## Biaxial strain in the (0001) plane as a means to set the density of CoRu3 (P-6m2)

At which biaxial strain in the (0001) plane does the density of CoRu3 (P-6m2) come to 11.50 g/cm³, within 0.03 g/cm³? This is answered with PET-OMat-S in UPET. Runs are available only at -2, -1, 0, +1 and +2 %.

The search starts at −1 %. This gives 11.65 g/cm³. The next run uses +1 % and gives 11.32 g/cm³. This choice follows from the last result, which was too high, and from the fact that stretching a crystal usually lowers its density. A linear estimate from the last two runs puts the target near −0.1 %. The closest available setting is 0 %, which gives 11.48 g/cm³. This is within the tolerance. The search ends here.